### Search over biaxial strain in the (0001) plane for a set volume per atom of Si3N4 (P31c)

The question is which biaxial strain in the (0001) plane brings the volume per atom of Si3N4 (P31c) to 10.66 Å³, within 0.03 Å³. Calculations with SevenNet-0+D3(BJ) in SevenNet answer it. Runs are possible only at -2.4, -1.2, 0, +1.2 and +2.4 %.

Run one is at 0 %. It gives 10.49 Å³. So far the result is too low. Since stretching a crystal usually gives it more volume, the next setting is +1.2 %. It gave 10.67 Å³. This is close enough to 10.66 Å³. The search is complete. Exactly 10.66 Å³ corresponds to about +1.13 %, by interpolation between runs.